This page tracks a search among 10 crystals of four elements. The goal is an effective electron mass of 0.332 mₑ, give or take 0.020 mₑ. Candidates are calculated one by one with HSE06 in VASP.

The table below shows the band gap for each candidate. These values come from earlier calculations.

<table>
<tr><th>candidate</th><th>band gap (eV)</th></tr>
<tr><td>CuCSN (R3m)</td><td>3.549</td></tr>
<tr><td>In2AgAsSe2 (I-4m2)</td><td>0.570</td></tr>
<tr><td>HgPb2SeS2 (P-3m1)</td><td>0.751</td></tr>
<tr><td>AlCd2AgS4 (I-42m)</td><td>2.504</td></tr>
<tr><td>BeCdGe2As4 (I-4)</td><td>1.046</td></tr>
<tr><td>Al2AgAsSe2 (I-4m2)</td><td>1.888</td></tr>
<tr><td>Mg2GaAuS4 (I-42m)</td><td>2.537</td></tr>
<tr><td>Ba3Zr2TiO9 (P-3m1)</td><td>4.098</td></tr>
<tr><td>GaBiTeO6 (P312)</td><td>3.647</td></tr>
<tr><td>InTlAg2S4 (I-4)</td><td>0.995</td></tr>
</table>

We pick candidates using earlier results for crystals of four elements. In that group, band gaps and effective electron masses mostly rise together.

The search begins with Ba3Zr2TiO9, which gives 0.604 mₑ. The result is above the target. The next candidate should have a smaller band gap. We take Al2AgAsSe2, whose band gap is 1.888 eV, and get 0.185 mₑ. A straight line through the last two results puts the target at a band gap of about 2.663 eV. Of the remaining candidates, Mg2GaAuS4 comes nearest (2.537 eV). It gives 0.216 mₑ. Too low. We move to a larger band gap and try CuCSN (3.549 eV). The result is 0.507 mₑ. After four runs, the search ends without a match. The results point to a band gap between 2.537 eV and 3.549 eV for the wanted crystal. No candidate left to try has a band gap in that window. The nearest value came from Mg2GaAuS4, with 0.216 mₑ.